At which biaxial strain in the (001) plane does AlIn4As4P (Cm) reach a density of 4.98 g/cm³, within 0.01 g/cm³? This is answered with r2SCAN calculations in VASP. Only the settings -1, 0, +1 and +2 % are available for calculation.

Run 1 is at 0 % and gives 5.09 g/cm³. The search has so far given a value that is too high. We used the fact that stretching a crystal usually lowers its density to choose the next setting. That setting is +2 %. The result is 4.98 g/cm³. The target is met within the tolerance. The search ends with this run.